The aim is the pressure at which the density of In2TeSe (P4/mmm) comes to 7.3 g/cm³, within 0.1 g/cm³. The runs use r2SCAN in VASP. Calculations are available only at 0, 1.5, 3 and 6 GPa.

Starting at 0 GPa, the value is 6.9 g/cm³. The value so far is too low. Since pressure raises the density, the next run uses 3 GPa, which gives 7.3 g/cm³. The value falls within the tolerance, and no further runs are needed.